**BN (zinc blende) and biaxial strain in the (001) plane: a step-by-step search for a wanted in-plane stress**

This search asks which biaxial strain in the (001) plane gives BN (zinc blende) an in-plane stress of −15.81 GPa, with a tolerance of 1.00 GPa. The answer comes from a series of calculations with SevenNet-l3i5 in SevenNet 0.13.0. Only -2, -1, +1 and +2 % are available as settings for the runs, and any answer must be chosen from among them.

To get started, we calculate at +2 % and obtain 13.57 GPa. Because the current value is too high, we need to push it the other way. Here a basic physical fact helps: more stretching needs more tensile stress. Following it, we choose +1 % and obtain 6.96 GPa. From a linear estimate based on the latest two runs, the target should be reached at about −2.4 %. We choose −2 % as the nearest setting and obtain −15.22 GPa. That result is close enough to the target, −15.81 GPa, and the search ends after three runs.